## Choosing the thickness of a film with (100) faces that gives TaGa3 (I4/mmm) a target surface energy

The surface energy of TaGa3 (I4/mmm) is to be brought to 1.70 J/m², within 0.01 J/m², by choosing the thickness of a film with (100) faces. Calculations use PBEsol in GPAW. Only the settings 3.8, 5.7, 7.6 and 9.5 Å are available for calculation.

The first run, at 9.5 Å, gives 1.68 J/m².

A value that is too low at the end of the range leaves only one direction open. This was the case for the first run. The next run used 5.7 Å. The calculation gave 1.77 J/m².

The target is bracketed by the runs at 5.7 Å and 9.5 Å. The run at 7.6 Å yields 1.70 J/m².

This is within the tolerance. The search is complete.